## Matching a target substitution energy within indium-doped crystals that contain oxygen

Problem: from 10 indium-doped crystals that contain oxygen, find a crystal with a substitution energy of 4.972 eV (tolerance 0.200 eV). The substitution energy is computed with r2SCAN in VASP for one candidate at a time. Values of change in volume per atom, known from earlier calculations, are as follows for each candidate.

\begin{tabular}{lrrr}
\hline
candidate & crystal structure & defect & change in volume (\%) \\
\hline
TiRuO4 & Cmmm & In-doped, cell of 24 atoms & 2.925 \\
MgZnO2 & P4/mmm & In-doped, cell of 32 atoms & 4.248 \\
PbO2 & Pbcn & In-doped, cell of 24 atoms & 0.361 \\
TiIrO4 & Cmmm & In-doped, cell of 24 atoms & 2.164 \\
NaLiGeTeO6 & R3 & In-doped, cell of 40 atoms & 3.132 \\
Al2CdSO3 & R-3m & In-doped, cell of 28 atoms & 0.702 \\
Ba2SnO4 & Pbam & In-doped, cell of 28 atoms & 0.833 \\
KAlSiO4 & P6\_3 & In-doped, cell of 42 atoms & 4.801 \\
Sr2HfSnO6 & I4/m & In-doped, cell of 40 atoms & 0.988 \\
TiCd2SnO6 & R3 & In-doped, cell of 40 atoms & 0.088 \\
\hline
\end{tabular}

For indium-doped crystals that contain oxygen, earlier results indicate that a larger change in volume per atom mostly goes with a higher substitution energy. The search uses this relation.

First, In-doped TiIrO4 is calculated, with a substitution energy of -1.991 eV.

The result is below the target. The next candidate should have a larger change in volume per atom, and In-doped KAlSiO4 (change in volume per atom 4.801 %) gives 8.252 eV.

Linear estimate from the last two results: the target should lie at a change in volume per atom near 3.957 %. The closest remaining candidate is In-doped MgZnO2, with 4.248 %. Its result is 4.968 eV.

Its result lies within the tolerance, so this is the crystal that was looked for.